Calculations with PBEsol in VASP determine the biaxial strain in the (100) plane at which the volume per atom of SiSn (Cm) comes to 27.190 Å³, within 0.080 Å³. The choice of setting is restricted to -2, -1, 0, +1 and +2 %.

A first run at 0 % yields 26.751 Å³.

So far the value is too low, and stretching a crystal usually gives it more volume. This points to +2 %, which gives 27.570 Å³.

A linear estimate from the last two runs puts the target near +1.1 %. The closest setting available is +1 %, which gives 27.158 Å³.

The target 27.190 Å³ is met within the tolerance, which ends the search after three runs.

The following table collects each run described, in chronological order.

\begin{tabular}{lr}
\hline
strain (\%) & volume per atom (Å³) \\
\hline
0 & 26.751 \\
2 & 27.570 \\
1 & 27.158 \\
\hline
\end{tabular}